Which of 10 crystals that contain oxygen has a band gap of 1.0 eV, within 0.1 eV? The band gap is calculated with MS0 in VASP 6.6.1, one candidate at a time. The crystal structures were relaxed beforehand with HSE06. The table gives the mean atomic mass, already known, for every candidate.

| candidate | structure | mean atomic mass (u) |
|---|---|---|
| SiO2 | I-42d | 20.03 |
| AlWO4 | C2/m | 45.80 |
| GeO2 | I-42d | 34.88 |
| K2Ge2Pb2O7 | P-3 | 57.68 |
| Li8SiSnO8 | Amm2 | 18.35 |
| Li8ZrSnO8 | Amm2 | 21.86 |
| Li8SnPbO8 | Amm2 | 28.30 |
| ZrGe2O6 | P-31m | 36.94 |
| Ba2LaRuO6 | P-1 | 61.06 |
| ScHfTaO6 | P4_2nm | 55.60 |

Earlier results for crystals that contain oxygen show that those with a higher mean atomic mass mostly have a smaller band gap, and this guides the choice. Calculated first, Li8SnPbO8 gives a band gap of 2.5 eV. That is too high, so a crystal with a higher mean atomic mass comes next: AlWO4, with 45.80 u. It gives 1.3 eV. Since the value is too high, ScHfTaO6 follows, with its higher mean atomic mass of 55.60 u. The result is 3.9 eV. Against expectation, the value for ScHfTaO6 moves off target. Other factors besides mean atomic mass play a part, and the search goes on. Since the value is too high, Ba2LaRuO6 follows, with its higher mean atomic mass of 61.06 u. The result is 0.9 eV. This crystal is the one that was looked for, so the search ends here.